## Screening of point defects in crystals that contain tungsten for a target maximum gap near the Fermi level

Among 11 point defects in crystals that contain tungsten, a crystal with a maximum gap near the Fermi level of 0.426 eV ± 0.040 eV is sought. Candidates are calculated one by one with GFN1-xTB in tblite.

The candidates and their change in volume per atom, taken from earlier calculations:

| candidate | crystal structure | defect | change in volume (%) |
|---|---|---|---|
| W2SeS3 | P-3m1 | 16.7% As | -2.50 |
| WS2 | P6_3/mmc | 6.25% N, +3% biaxial strain in the (0001) plane | -0.21 |
| W3MoSe3S5 | Cm | 10% P | -1.24 |
| WSe2 | P6_3/mmc | 12.5% Ta, +0.8% biaxial strain in the (0001) plane | -1.07 |
| W2MoS6 | Cm | Nb-doped, cell of 36 atoms | -0.84 |
| W2Se3S | Cm | 8.33% Nb | -1.35 |
| W4Se7S | P3m1 | Mo-doped, cell of 36 atoms | 0.29 |
| WMoS4 | R3m | P-doped, +1% biaxial strain in the (0001) plane, cell of 24 atoms | -2.22 |
| W3MoS8 | Pmm2 | Se-doped, cell of 24 atoms | 0.57 |
| W3MoSe8 | Pmm2 | Te-doped, cell of 24 atoms | 0.11 |
| WMo2S6 | Cm | V-doped, cell of 27 atoms | -2.21 |

In earlier results for point defects in crystals that contain tungsten, change in volume per atom and maximum gap near the Fermi level mostly rise together, with a larger change in volume per atom corresponding to a larger maximum gap near the Fermi level. Candidates are chosen accordingly.

The first candidate is Mo-doped W4Se7S. Its maximum gap near the Fermi level comes out as 0.879 eV. Above target, so the next choice is Nb-doped W2MoS6, with a smaller change in volume per atom of -0.84 %. It yields 1.383 eV. Contrary to the rule, Nb-doped W2MoS6 lies further from the target than the previous candidate, so the change in volume per atom does not determine the result alone. Since the result exceeds the target, the search turns to W2SeS3 with 16.7% As, whose change in volume per atom is smaller, at -2.50 %. Its result is 0.444 eV. With a deviation from 0.426 eV inside the tolerance, this crystal is the one sought.